Tuning the maximum zone-centre phonon frequency without LO shift of Zn2SeS (P-4m2) through the biaxial strain in the (001) plane

The aim is to find the biaxial strain in the (001) plane at which the maximum zone-centre phonon frequency without LO shift of Zn2SeS (P-4m2) reaches 282.74 cm⁻¹, within 1.00 cm⁻¹. Calculations with PBEsol in VASP 6.6.1 are used to answer this. At settings other than -1, 0, +1 and +2 %, no runs could be done.

A first run at −1 % results in 291.02 cm⁻¹. With the first run at the limit of the range and its value too high, only the settings on the far side were left to try. 0 % came next and gave 286.17 cm⁻¹. A linear estimate from the last two runs puts the target at about +0.7 %, so the next run is at +1 %, the nearest setting available. It gives 280.36 cm⁻¹. Both 0 % and +1 % miss the target of 282.74 cm⁻¹, one from above and one from below, and no setting lies between them. The closer one is +1 %, which gave 280.36 cm⁻¹. Drawing a straight line between the two results gives about +0.6 % for the target.